### Screening of crystals of four elements for a target volume per atom

This search looked for a crystal among 13 crystals of four elements with a volume per atom of 13.81 Å³, within 0.80 Å³. The volume per atom was computed one candidate at a time, with PBEsol in VASP 6.6.1.

The following table lists the candidates with their mean atomic mass, which did not need to be calculated.

<table>
<tr><th>candidate</th><th>structure</th><th>mean atomic mass (u)</th></tr>
<tr><td>Ti2TaNbRu4</td><td>P4/mmm</td><td>96.73</td></tr>
<tr><td>TiVCo6N2</td><td>Fm-3m</td><td>48.04</td></tr>
<tr><td>ZrTiNb4N6</td><td>C2</td><td>49.56</td></tr>
<tr><td>FeCoPdRh</td><td>Pmmm</td><td>81.03</td></tr>
<tr><td>Zr2HfPb3O9</td><td>Cmmm</td><td>75.10</td></tr>
<tr><td>Ta2W2MoN5</td><td>C2</td><td>89.56</td></tr>
<tr><td>Ca2ZrRuO6</td><td>P4/mmm</td><td>36.84</td></tr>
<tr><td>Ge2BiSb3Te8</td><td>Pm</td><td>124.31</td></tr>
<tr><td>Cs2NbSbO6</td><td>Fm-3m</td><td>57.65</td></tr>
<tr><td>TiSi4GeN8</td><td>F-43m</td><td>24.64</td></tr>
<tr><td>Cr2WMoN4</td><td>P2/m</td><td>54.98</td></tr>
<tr><td>BaSrW2O8</td><td>I-4</td><td>60.05</td></tr>
<tr><td>GaInBiP</td><td>Cm</td><td>106.12</td></tr>
</table>

Since earlier results for crystals of four elements mostly paired a higher mean atomic mass with a larger volume per atom, this was used to decide which candidate to try.

1. First, Ge2BiSb3Te8 was calculated, giving a volume per atom of 29.44 Å³.
2. Because the result was too high, the search turned to a lower mean atomic mass. Cs2NbSbO6, with a mean atomic mass of 57.65 u, gave 13.81 Å³.

Since this was close enough to 13.81 Å³, this crystal was the one looked for and the search ended after two runs.